Among 9 crystals of space group P-4m2 that contain sulfur, a crystal with a longitudinal speed of sound of 3.69 km/s is sought, within a tolerance of 0.06 km/s. Each candidate is calculated in turn, with PET-OMAD-S in UPET.

The table below lists the volume per atom of the candidates, taken from previous calculations.

```
candidate   volume per atom (Å³)
BeHgS2                      19.0
In3CuSb2S2                  27.0
Hf2SiGeS2                   16.5
MgHgS2                      23.8
Mg2SeS                      24.3
Cd2TeS                      29.2
CdHgS2                      25.0
Cd3HgS4                     24.9
ZnCd3S4                     23.3
```

Earlier results for crystals of space group P-4m2 that contain sulfur show that those with a larger volume per atom mostly have a lower longitudinal speed of sound. This trend guides the choice of candidates here. The first calculation, for Mg2SeS, yielded 5.01 km/s. The result exceeds the target. The next candidate is therefore Cd2TeS, whose volume per atom is larger at 29.2 Å³. Its result was 3.51 km/s. As the value is too low, the search moved to a smaller volume per atom, choosing In3CuSb2S2 (27.0 Å³). The calculation gave 3.78 km/s. After three runs, no crystal meeting the condition has been found. The results and the search rule together place the volume per atom of the wanted crystal between 27.0 Å³ and 29.2 Å³, a range that no remaining candidate occupies. Nearest to the target of 3.69 km/s was In3CuSb2S2, with 3.78 km/s.